The task is to locate the biaxial strain in the (0001) plane at which Hf2Se3S (P3m1) reaches a volume per atom of 24.032 Å³, with a tolerance of 0.070 Å³. Calculations were done with r2SCAN+rVV10 in VASP 6.6.1. Runs are available only at -2, -1, 0, +1 and +2 %.

Starting at 0 % yields 24.448 Å³. At this stage the value is too high. Given that stretching a crystal usually gives it more volume, -1 % is the setting to try. It returns 24.076 Å³. Since this is within tolerance, the search ends after two runs.